Picking one of the crystals that contain bismuth by its mean nearest-neighbour distance

We have 10 crystals that contain bismuth. We want one with a mean nearest-neighbour distance of 2.0368 Å, give or take 0.0300 Å. Each candidate is calculated separately with LDA in VASP 6.6.1. The mean atomic mass does not need to be calculated. The table below gives it for every candidate.

```
candidate	structure	mean atomic mass (u)
BaSn2Bi2	P-3m1	158.54
Ga2BiN3	P3m1	65.07
AlIn4BBi4P2	C222	116.24
Bi2SbSe3	P-3m1	129.44
InBi	R-3m	161.90
Cs2LiBiCl6	P4/mmm	69.44
CdBi2	I4/mmm	176.79
Na2Bi2Se3S	Imm2	91.61
K2LiBiCl6	P4/mmm	50.68
Bi2SbTe3	P-3m1	153.75
```

For crystals that contain bismuth, a higher mean atomic mass mostly goes with a larger mean nearest-neighbour distance. Earlier results show this. It helps us pick the next candidate. The search starts at AlIn4BBi4P2. There the mean nearest-neighbour distance is 2.5121 Å. The value lies above the target. The next candidate should have a lower mean atomic mass. Ga2BiN3 has 65.07 u, and it gives 2.0273 Å. Here we have found the crystal we were looking for. No more candidates need checking.